Among 12 films that contain phosphorus, one with a surface energy of 0.839 J/m² to within 0.030 J/m² is sought. Candidates are calculated one after another, using PBE in VASP 6.6.1. Earlier calculations give the following values of mean nearest-neighbour distance for the candidates.

```json
[
  {"candidate": "Ga4SbAs2P(010)", "crystal structure": "Cm", "film": "8.2 Å", "mean nearest-neighbour distance (Å)": 2.4473},
  {"candidate": "AlGa2As2P(010)", "crystal structure": "Imm2", "film": "18.0 Å", "mean nearest-neighbour distance (Å)": 2.4171},
  {"candidate": "AlB2P3(11-20)", "crystal structure": "P3m1", "film": "8.5 Å", "mean nearest-neighbour distance (Å)": 2.0119},
  {"candidate": "Al5As4P(100)", "crystal structure": "Imm2", "film": "8.0 Å", "mean nearest-neighbour distance (Å)": 2.4169},
  {"candidate": "Ga3AsP2(11-20)", "crystal structure": "P3m1", "film": "7.9 Å", "mean nearest-neighbour distance (Å)": 2.3769},
  {"candidate": "Al4SbAsP2(010)", "crystal structure": "Cm", "film": "10.1 Å", "mean nearest-neighbour distance (Å)": 2.4125},
  {"candidate": "AlP(110)", "crystal structure": "zinc blende", "film": "15.6 Å", "mean nearest-neighbour distance (Å)": 2.3629},
  {"candidate": "Ga3As2P(010)", "crystal structure": "Imm2", "film": "18.0 Å", "mean nearest-neighbour distance (Å)": 2.4165},
  {"candidate": "CuP2(001)", "crystal structure": "P2_1/c", "film": "10.5 Å", "mean nearest-neighbour distance (Å)": 2.2256},
  {"candidate": "Ga2BiP(11-20)", "crystal structure": "R3m", "film": "8.4 Å", "mean nearest-neighbour distance (Å)": 2.4825},
  {"candidate": "Al2GaAsP2(11-20)", "crystal structure": "P3m1", "film": "5.9 Å", "mean nearest-neighbour distance (Å)": 2.3764},
  {"candidate": "BP(110)", "crystal structure": "zinc blende", "film": "8.0 Å", "mean nearest-neighbour distance (Å)": 1.9286}
]
```

The selection relies on a trend seen in earlier results for films that contain phosphorus: a larger mean nearest-neighbour distance mostly accompanies a lower surface energy. The first candidate is Ga2BiP(11-20), with a calculated surface energy of 0.274 J/m². Since the value falls short of the target, the search moves to a smaller mean nearest-neighbour distance and takes CuP2(001) (2.2256 Å). Its result is 1.131 J/m². A straight line through the last two results places the target at a mean nearest-neighbour distance of about 2.3131 Å. Of the remaining candidates, AlP(110) comes closest, at 2.3629 Å, and gives 0.895 J/m². Joining the two latest results by a straight line gives a mean nearest-neighbour distance of roughly 2.3955 Å for the target. Among those left, Al4SbAsP2(010), with 2.4125 Å, lies nearest. Its result is 0.640 J/m². From the last two results, a linear estimate locates the target at a mean nearest-neighbour distance of about 2.3738 Å. Al2GaAsP2(11-20), at 2.3764 Å, is the closest candidate left and gives 0.815 J/m². The result agrees with the target of 0.839 J/m² within the tolerance, and this crystal is therefore the one that was sought.